### Screening crystals that contain tantalum by formation energy

Search across 15 crystals that contain tantalum. Target formation energy: -3.0008 eV/atom ± 0.1000 eV/atom. Each candidate is run with PBEsol in Quantum ESPRESSO 7.5.

Mean atomic mass is already known for all candidates:

| candidate | structure | mean atomic mass (u) |
|---|---|---|
| Ta4W4SiCN4 | C222 | 111.09 |
| Hf2TaC2N | P-3m1 | 95.99 |
| TaNbC2 | P4/mmm | 74.47 |
| TaNbCo9W | R3m | 82.34 |
| HfTaC | R3m | 123.82 |
| LaY5Ta2O14 | C2/m | 53.15 |
| YTaO4 | P2_1 | 55.64 |
| TiTaAl5W | P4/mmm | 68.45 |
| TaNb2C3 | P-3m1 | 67.13 |
| Zr2TaC2 | P6_3/mmc | 77.48 |
| Ta5NbC6 | Pmmm | 89.14 |
| Li2TaBiO6 | R3 | 49.98 |
| Ti3Ta2Cu5 | P3m1 | 82.32 |
| Ta2GeSnO8 | P-4m2 | 56.77 |
| Ta3W2C5 | R-3m | 97.06 |

The choice follows a trend seen before in crystals that contain tantalum. A higher mean atomic mass there mostly means a higher formation energy.

Starting with LaY5Ta2O14, the formation energy comes out as -3.5000 eV/atom. The result is below target, so TaNb2C3, with a higher mean atomic mass of 67.13 u, is next. It gives -0.6560 eV/atom. Line through the last two results: mean atomic mass ≈ 55.60 u. Nearest candidate left is YTaO4 at 55.64 u. It gives -3.2966 eV/atom. A straight line through the last two results puts the target at a mean atomic mass of about 56.93 u. Closest remaining: Ta2GeSnO8 (56.77 u), giving -2.1206 eV/atom. After four runs, the search stops here. The trend in the results and the search rule place the wanted mean atomic mass between 55.64 u and 56.77 u, and no untried crystal has a value there. The nearest was YTaO4's, at -3.2966 eV/atom.